# Tuning the volume per atom of Ba2SrSi6 (P-3m1) by varying the biaxial strain in the (10-10) plane

Using PBEsol in GPAW 26.7.0, we searched for the biaxial strain in the (10-10) plane at which Ba2SrSi6 (P-3m1) has a volume per atom of 24.260 Å³, within 0.050 Å³. Only -1.5, -0.75, 0, +0.75 and +1.5 % are available as settings for the runs.

Starting at 0 %, we obtain 24.022 Å³. The current result is too low. Because stretching a crystal usually gives it more volume, the search moved to +0.75 %, which gave 24.257 Å³. This lies within the tolerance, which ends the search after two runs.